# Which of the films with (11-20) faces has the wanted maximum atomic spin moment

Which of 8 films with (11-20) faces has a maximum atomic spin moment of 1.71 μB, within 0.09 μB? I calculated the maximum atomic spin moment for one candidate at a time, using PBE in SIESTA. Below is the mean nearest-neighbour distance of each candidate, taken from earlier calculations.

| candidate | crystal structure | film | mean nearest-neighbour distance (Å) |
|---|---|---|---|
| CdNiSe2(11-20) | R3m | 4.1 Å | 2.3885 |
| V2SeS(11-20) | – | 7 Å, S at the surface | 2.4270 |
| KCrS2(11-20) | R-3m | 3.6 Å | 2.5172 |
| VSe(11-20) | – | 7 Å, Se at the surface | 2.5305 |
| FeNi(11-20) | WC type | 4.9 Å | 2.4293 |
| AlCoNi(11-20) | P3m1 | 3.9 Å | 2.3971 |
| V2PSe(11-20) | – | 7 Å, P at the surface | 2.4026 |
| NiAg(11-20) | WC type | 8.2 Å | 2.4978 |

Earlier results for films with (11-20) faces show that those with a larger mean nearest-neighbour distance mostly have a larger maximum atomic spin moment. I used this to choose the candidates.

For V2SeS(11-20), the first candidate, the result is 2.31 μB. Above the target. CdNiSe2(11-20) has a smaller mean nearest-neighbour distance, 2.3885 Å, and gives 0.61 μB. A linear estimate through the last two results puts the mean nearest-neighbour distance at about 2.4134 Å. The nearest remaining crystal, V2PSe(11-20) at 2.4026 Å, gives 1.87 μB. The last two results give a linear estimate of about 2.4008 Å for the mean nearest-neighbour distance. Among the remaining candidates, AlCoNi(11-20) is nearest at 2.3971 Å. It gives 1.68 μB. AlCoNi(11-20) gives 1.68 μB, which meets the target. The search took four runs.